Target minimum direct gap: 1.698 eV, within 0.100 eV. Candidates: 9 crystals that contain aluminium. Calculated one by one, LDA, CP2K. Relaxation was done separately, with r2SCAN.

Mean atomic mass for all candidates, known beforehand:

| candidate | structure | mean atomic mass (u) |
|---|---|---|
| ScAl2B5As8 | Cm | 47.0 |
| Al7GaP8 | Pm | 31.6 |
| Mg4ScAlO7 | P6_3/mmc | 21.6 |
| Al2B3N5 | R3m | 15.6 |
| Al2BAs3 | P3m1 | 48.3 |
| Zn2AlInO5 | P6_3/mmc | 39.2 |
| Al2GaInN4 | Cm | 36.8 |
| Al2Ga3Sb5 | Imm2 | 87.2 |
| Al6MoO12 | R-3 | 23.7 |

Earlier results on crystals that contain aluminium: as the mean atomic mass rises, the minimum direct gap mostly falls. A higher mean atomic mass usually means a smaller minimum direct gap. This guides which candidate to try. First calculation, Zn2AlInO5: 1.548 eV. Too low a result points to a lower mean atomic mass, and Al7GaP8, at 31.6 u, is calculated next, yielding 1.762 eV. This crystal is the one we wanted. Search done after two runs.